### Looking for the right effective electron mass among crystals that contain phosphorus

Among 12 crystals that contain phosphorus, we calculate the effective electron mass of one candidate at a time with LDA in VASP 6.6.1, looking for one within 0.020 mₑ of 0.524 mₑ.

From previous calculations, the candidates have these values of band gap:

```
candidate           band gap (eV)
B3SbAsP (Imm2)                0.5
Al3Ga3As2P4 (Pmm2)            1.2
GaB2PN2 (P3m1)                0.6
Ga4Sb2PN (I-4)                0.3
MgSiP2 (Pna2_1)               1.7
AlBP2 (P-4m2)                 0.5
Al7AsP6 (R3m)                 1.1
Sc2GaPO7 (Cm)                 4.5
Ba2SbPO6 (Fm-3m)              1.9
SbPO5 (C2/c)                  3.0
K5AuSbP (P6_3mc)              0.6
Ga4Sb2AsP (I-4)               0.6
```

Previous results give us a rule of thumb for crystals that contain phosphorus. When their band gap is larger, their effective electron mass is mostly larger too, and this guides the choice.

Our first calculation, for Ga4Sb2PN, gives 0.055 mₑ. That is too low, so the next pick has a larger band gap: Al7AsP6, at 1.1 eV. It gives 0.316 mₑ. Drawing a straight line through the last two points suggests a band gap of roughly 1.7 eV. The nearest remaining candidate is MgSiP2 (1.7 eV), which gives 0.522 mₑ. That settles it: this crystal is the one we were after.